## Locating the biaxial strain in the (010) plane that gives Bi4PIO4 (C2/m) a chosen minimum direct gap

Target: a minimum direct gap of 0.214 eV for Bi4PIO4 (C2/m), within 0.010 eV. The setting varied is biaxial strain in the (010) plane, and each run uses PBEsol in VASP 6.6.1. Only the following settings can be calculated: -1, 0, +1 and +2 %.

First run: 0.250 eV at 0 %.

This lies above the target, and one point gives no direction. A second run at -1 % returns 0.182 eV. The search ends without a match. The target of 0.214 eV falls between the results for neighbouring settings -1 % and 0 %, yet both miss the tolerance. -1 % comes closest, with 0.182 eV, and linear interpolation puts the target near -0.5 %.